The question is this. At which biaxial strain in the (001) plane does the maximum atomic spin moment of MnCuAs (Pmm2) reach 3.197 μB, within 0.005 μB? We answer it with calculations using PBEsol in Quantum ESPRESSO. The available settings are limited to -0.5, 0, +0.5 and +1 %. Other settings cannot be computed.

We start at 0 %. The result is 3.163 μB.

Too low. Since one run gives no direction, the next run is at +0.5 %, and it yields 3.194 μB.

This meets the target of 3.197 μB within the tolerance. The search took two runs.